**Finding the biaxial strain in the (100) plane that gives Ti2Mo2CN (Imm2) the mean nearest-neighbour distance we want**

Which biaxial strain in the (100) plane gives Ti2Mo2CN (Imm2) a mean nearest-neighbour distance of 2.0396 Å, to within 0.0006 Å? We find out by calculating with optB88-vdW in CP2K. Here the calculations cover -4.5, -3, -1.5 and 0 % and no other settings.

We start at 0 % and get 2.0479 Å. Right now we are too high. Here the physics helps: stretching a crystal usually moves its atoms apart. That points us to −1.5 %, which gives 2.0410 Å. The last step helps but doesn't reach the target, so we continue to −4.5 %. That gives 2.0350 Å.

The results at −4.5 % and −1.5 % lie on either side of the target, so we pick −3 % in between and get 2.0393 Å. At −3 % we get 2.0393 Å, which meets the target of 2.0396 Å, after four runs in all. We can interpolate between the runs to find where exactly 2.0396 Å falls: at about −2.74 %.

Below, the runs appear in the order we made them, each one as described above.

```
strain (%)	mean nearest-neighbour distance (Å)
0	2.0479
-1.5	2.0410
-4.5	2.0350
-3	2.0393
```